A crystal with the chosen effective hole mass among crystals of space group P3m1

I am looking for a crystal among 13 crystals of space group P3m1 whose effective hole mass is 0.196 mₑ, within 0.030 mₑ. Each candidate is calculated in turn with r2SCAN+rVV10 in VASP. Structural relaxation was done beforehand with r2SCAN.

The following table shows the band gap of the candidates, as obtained in earlier calculations.

```
candidate	band gap (eV)
TiCdN2	0.983
ZnCdSeS	1.239
Cd4TeSe2S	0.413
ZrSi3C4	0.905
Al5BN6	4.669
TiZnN2	1.358
ZrHfTiO6	2.250
Cd4Te3Se	0.775
Al3Ga5N8	2.996
Zr2HfPb3Se9	0.392
Al2Ga3InAs6	0.724
Al3B5N8	4.485
MgZnSeS	2.327
```

For crystals of space group P3m1, earlier results suggest that a larger band gap mostly goes with a larger effective hole mass, and the choice of candidates follows this.

I start with Al3B5N8, which gives 0.921 mₑ. Above target. The next choice is MgZnSeS, with a smaller band gap of 2.327 eV, giving 0.456 mₑ. A linear estimate from the last two results gives a band gap of about 1.120 eV. The closest remaining candidate is ZnCdSeS (1.239 eV). Its result is 0.384 mₑ. Since the value is too high, a smaller band gap is needed. Al2Ga3InAs6 has 0.724 eV and gives 0.216 mₑ. The search is complete after four runs, since this crystal is the one that was looked for.